Our aim was to tune the biaxial strain in its plane until the band gap of CrGeTe3 (single layer) came within 0.020 eV of 0.746 eV. All runs were done in VASP with PBE. Only the settings 0, +1.2, +2.4 and +3.6 % were possible for the runs.

The run at 0 % comes out at 0.369 eV. The value from the first run, at the extreme setting, was too low. With only one direction left to go, we moved on to +2.4 %. This run gave 0.628 eV. Drawing a straight line through the last two results puts the target near +3.5 %, so we ran the closest available setting, +3.6 %, and got 0.742 eV. We stopped here, since this result is within the tolerance. In total the search took three runs.